# Pressure and the volume per atom of NiPtSiGe (Pm): locating a target value

Find the pressure for which the volume per atom of NiPtSiGe (Pm) equals 13.56 Å³, within 0.05 Å³. The calculations use SCAN and run in VASP. Only the following settings can be computed: 0, 5, 10 and 15 GPa.

The first setting is 0 GPa. The value there is 13.90 Å³. The value so far is too high. We know that pressure lowers the volume per atom. So the next setting is 10 GPa, on the side this points to. It gives 13.24 Å³. Draw a straight line through the last two results. It meets the target near 5.2 GPa. We run at 5 GPa, the closest setting. The result is 13.54 Å³. The result lies within the tolerance. We are done after three runs.